# Uniaxial stress of Cd5TeS4 (R3m) as a function of strain along [0001] under uniaxial stress

For Cd5TeS4 (R3m), the strain along [0001] under uniaxial stress is sought that gives a uniaxial stress of 0.81 GPa, with a tolerance of 0.08 GPa. All runs use SevenNet-0 in SevenNet 0.13.0. Calculations can be carried out at the following settings only: -1.5, -0.75, +0.75 and +1.5 %.

At +0.75 % the first result is 0.40 GPa. At this stage the result is too low, and more stretching needs more tensile stress. Setting +1.5 % is therefore run next. It gives 0.79 GPa. That lies within the tolerance, and no further runs are needed.